**Ba2ZnBi2 (Ibam) and its mean nearest-neighbour distance: a scan of share of Bi replaced by Sb**

The mean nearest-neighbour distance of Ba2ZnBi2 (Ibam) is calculated at several values of share of Bi replaced by Sb with PBE in VASP, until it reaches 3.0551 Å to within 0.0030 Å. Runs can be carried out at 0, 25, 50, 75 and 100 %, and nowhere in between.

A first run at 50 % yields 3.0698 Å. The value is above the target. One run alone does not indicate the direction, so a second is made at 100 %, giving 3.0448 Å. On a linear estimate from the two latest runs, the target lies near 79 %. The nearest setting is 75 %, giving 3.0547 Å. That is close enough to the target of 3.0551 Å, and the search stops after three runs.